We require the pressure that brings the band gap of HfSnO4 (Cmmm) to 2.67 eV (tolerance 0.01 eV). Runs were made with Elk at the PBE level. Before these calculations, all structures had been relaxed using PBEsol. The settings that can be calculated are 0, 2.5, 5 and 7.5 GPa. Values in between cannot be run.

Starting at 0 GPa, the value obtained is 2.41 eV. Starting from an extreme setting produced a value that is too low, so every remaining candidate lies on the opposite side. Running 2.5 GPa next yields 2.50 eV. The last two runs, joined by a straight line, point to about 7.2 GPa. The run at 7.5 GPa, the nearest available, gives 2.67 eV. The result is within tolerance of the target of 2.67 eV, and the search closes here.